## Lattice parameter a of PtS2 (single layer) as a function of share of S replaced by Se

The aim is to find the share of S replaced by Se at which PtS2 (single layer) has a lattice parameter a of 3.5272 Å to within 0.0080 Å. Each run is a PBEsol calculation in VASP 6.6.1. Calculations are available only at 0, 37.5, 62.5, 75 and 100 %.

Starting from 100 % gives 3.7005 Å. Since the first run, at the extreme setting, came out too high, the search can only move in one direction. 75 % comes next and gives 3.6528 Å. A straight line through the last two results puts the target near 9 %. We run the nearest available setting, 0 %, and get 3.5325 Å. That matches the target of 3.5272 Å within the tolerance, and the search stops here.